Tuning the electron affinity of Si (P6_3/mmc) by thickness of a hydrogen-capped film with (0001) faces

The electron affinity of Si (P6_3/mmc) should reach 3.57 eV within 0.01 eV. The thickness of a hydrogen-capped film with (0001) faces is varied to find the point. Method: PBE, program: VASP. The choice is limited to 6.4, 9.5, 12.7 and 15.9 Å. Runs at other settings are not possible.

The search starts at 9.5 Å, which gives 3.74 eV.

The value lies above the target. A second run at 15.9 Å should show the direction. It gives 3.86 eV.

That step went the wrong way. Turning back to 6.4 Å gives 3.56 eV.

The target was 3.57 eV. This result is within the tolerance. No further runs are needed.